At what biaxial strain in the (0001) plane does the density of GeBi2Sb2Te7 (P3m1) come to 6.77 g/cm³, within 0.02 g/cm³? I answered this with rev-vdW-DF2 calculations in CP2K. Only a fixed set of settings was available for the calculations, namely -3, -1.5, 0, +1.5 and +3 %, so the answer has to be one of these.

At 0 %, the first calculation gives 6.67 g/cm³. It is known that stretching a crystal usually lowers its density. As the result up to this point was too low, this pointed towards -3 %, which gave 6.85 g/cm³. A linear estimate based on the last two runs gives about -1.7 %. The nearest available setting is -1.5 %, and there the result is 6.76 g/cm³. With 6.76 g/cm³ at -1.5 %, the target is met, and three runs were needed altogether.